We want to find the biaxial strain in the (001) plane at which AlGaIn2P4 (Cm) has a minimum direct gap of 1.550 eV, within 0.005 eV. To find it, we use calculations with r2SCAN, carried out in the unnamed plane-wave code. Calculations are available only at the following settings: -3, -2, -1 and 0 %.

We start at −1 % and obtain 1.652 eV. This is too high, and a single run does not show which way to go. So a second run is made at −3 %. It gives 1.552 eV. That is close enough to 1.550 eV, and the search stops after two runs.